# Biaxial strain in the (010) plane needed for a chosen strain normal to the plane in Si3Sn (Fmm2)

Which biaxial strain in the (010) plane brings the strain normal to the plane of Si3Sn (Fmm2) to -1.5 %? We accept results within 0.1 %. Each run is done with VASP at the PBEsol level. Runs are only possible at -1.5, -0.75, +0.75 and +1.5 %.

The search begins at +0.75 %, with a result of -0.7 %.

So far the result is too high. From physics, a crystal that is stretched in a plane usually gets thinner across it. The next setting is chosen on the side this points to. +1.5 % gives -1.4 %. The result falls within the tolerance. The search is done, with two runs in total.